Which of 11 crystals that contain phosphorus had a maximum zone-centre phonon frequency without LO shift of 355.6 cm⁻¹, to within 10.0 cm⁻¹, was determined by calculating one candidate at a time with PET-OMat-S in UPET. The following table gives the bulk modulus of the candidates, as found in earlier calculations.

| candidate | bulk modulus (GPa) |
|---|---|
| GaInBP3 (P3m1) | 80.2 |
| In4SbAsP2 (Cm) | 47.3 |
| Ga2In3As2P3 (R3m) | 58.3 |
| Na4Co4As3P (Pmm2) | 40.5 |
| LiZnPO4 (I-4) | 62.5 |
| In2B2SbAs2P (Pmm2) | 72.0 |
| AlGa3In2P6 (Cm) | 70.1 |
| In2Ni3PBr (R3m) | 68.8 |
| Al4As3P (Pmm2) | 70.8 |
| AlGa4P4N (R3m) | 84.5 |
| GaInP2 (P3m1) | 65.5 |

For crystals that contain phosphorus, earlier results showed that the maximum zone-centre phonon frequency without LO shift was mostly higher where the bulk modulus was higher. The search made use of this. The first candidate was In4SbAsP2, with a maximum zone-centre phonon frequency without LO shift of 288.4 cm⁻¹. This was too low, so a crystal with a higher bulk modulus came next: Ga2In3As2P3, with 58.3 GPa. It gave 346.9 cm⁻¹. This crystal was the one sought, and no further candidates were examined.